### Selection among crystals that contain germanium by density

The question is which of 11 crystals that contain germanium has a density of 3.383 g/cm³, within 0.200 g/cm³. The density is calculated for one candidate at a time with PBE in the unnamed code.

The table below gives the known mean atomic mass of every candidate.

```
candidate	structure	mean atomic mass (u)
Ge2Sn	P4/mmm	88.0
CdGeAs2	P-4m2	83.7
Si2Ge	I4_1/amd	42.9
Mg3GeN	P6/mmm	31.9
WGe	CsCl type	128.2
PdGe	rock salt	89.5
RhGe	rock salt	87.8
HgGeSe3	P4mm	102.0
GaGeTe	P4/mmm	90.0
GaGeO4	P-6m2	34.4
Ge5Sn	Pmmm	80.3
```

For crystals that contain germanium, previous calculations indicate that the density is mostly higher where the mean atomic mass is higher. The candidates are selected on this basis. Starting with GaGeTe, one obtains 5.601 g/cm³. Too high a result calls for a lower mean atomic mass. The candidate Ge5Sn, at 80.3 u, gives 6.293 g/cm³. Against the expected tendency, Ge5Sn lies further from the target than the previous candidate. The mean atomic mass is thus not the only factor, and the search goes on. Since the value is too high, the search moves to a lower mean atomic mass and takes Si2Ge (42.9 u), which yields 3.347 g/cm³. Since this crystal matches the target of 3.383 g/cm³, the search concludes with it.